For Al3InBi3As (Cm), the biaxial strain in the (001) plane is varied until the mean nearest-neighbour distance reaches 2.668 Å within 0.002 Å, with each run calculated by r2SCAN in VASP. At settings other than -2.4, -1.2, 0, +1.2 and +2.4 %, no runs could be done.

We start at −1.2 %, which gives 2.630 Å.

Up to this point the value was too low. It is known that stretching a crystal usually moves its atoms apart, so the search moved to +1.2 % and obtained 2.655 Å.

From a straight line through the last two runs, the target should be reached near +2.4 %. The run at +2.4 %, the nearest available setting, gives 2.667 Å.

The difference from the target is within the tolerance, and the search was complete after three runs.